### Finding the right pressure for a chosen change in volume per atom in YSe (rock salt)

At what pressure does the change in volume per atom of YSe (rock salt) reach -3.26 %, to within 0.20 %? Calculations with PBEsol in VASP answer the question. Only certain settings are open to the calculations here, namely 1, 2, 3 and 4 GPa.

Starting at 2 GPa, we obtain -2.17 %. That is too high, and a single run does not show which way to go, so a second is made at 4 GPa. It gives -4.11 %. A straight line through the last two runs reaches the target at about 3.1 GPa. The nearest available setting is 3 GPa, which gives -3.17 %. The result is within the tolerance, so the search finishes after three runs.